This entry searches for the biaxial strain in the (001) plane at which the volume per atom of Si4GeSn (Imm2) is 23.978 Å³, allowing 0.020 Å³. GFN1-xTB calculations in tblite supply the values. The calculations can be set up at 0, +0.5, +1 and +1.5 %, and at no other settings.

The first run, at 0 %, gives 23.860 Å³.

So far the result is too low. It is known that stretching a crystal usually gives it more volume. That points to +0.5 % as the next setting, and it gives 23.966 Å³.

This lies within the tolerance of the target, so the search ends here.